This report tracks a search: we vary the share of As replaced by P for GaIn5Sb3As3 (Pm) until its lattice parameter c reaches 10.793 Å within 0.010 Å, calculating with PBEsol in VASP 6.6.1. We restrict the search to 0, 33.3, 66.7 and 100 %, since the setup allows runs at these settings only.

Our first run uses 33.3 % and returns 10.756 Å. Since the value is too low and one point gives no direction, we make a second run at 66.7 %. It yields 10.698 Å.

Drawing a straight line through the last two results, we expect the target at about 12 %. The closest setting we can use is 0 %, which gives 10.818 Å. No setting meets the tolerance. The neighbouring settings 0 % and 33.3 % bracket 10.793 Å, and 0 % comes closest with 10.818 Å. Interpolating linearly between them puts the target at about 13 %.